Screening crystals that contain barium by maximum zone-centre phonon frequency without LO shift

Using PET-MAD-S 1.6 in UPET 0.3.1, I calculate the maximum zone-centre phonon frequency without LO shift of one candidate at a time until one of 11 crystals that contain barium reaches 361.16 cm⁻¹, within 20.00 cm⁻¹.

I do not need to calculate the mean atomic mass. It is known for all candidates and listed here.

| candidate | mean atomic mass (u) |
|---|---|
| Ba2LaTaO6 (C2/m) | 69.1 |
| Ba2MgCl6 (P-3m1) | 56.9 |
| Ba2GeSnF12 (C2/m) | 43.4 |
| BaRh2Sb2 (I4/mmm) | 117.3 |
| BaHfBiAs (R3m) | 149.9 |
| BaLi4La (F-43m) | 50.7 |
| Ba2CuClO2 (R-3m) | 67.6 |
| BaSrMg4P4 (P-3m1) | 44.6 |
| BaZn2Si2 (Imm2) | 64.9 |
| BaHgBi (P-6m2) | 182.3 |
| BaCaGa2Bi2 (P2/m) | 122.5 |

Earlier results on crystals that contain barium link a higher mean atomic mass to a lower maximum zone-centre phonon frequency without LO shift in most cases, and I rely on that when picking candidates.

1. First I calculate BaLi4La, which gives 295.23 cm⁻¹.
2. Since the value is too low, I choose a crystal with a lower mean atomic mass, namely Ba2GeSnF12 at 43.4 u. Its result is 636.25 cm⁻¹.
3. The result lies above the target. Next I take BaSrMg4P4, with a higher mean atomic mass of 44.6 u, and obtain 365.43 cm⁻¹.

So this is the crystal the search was after, and I stop here.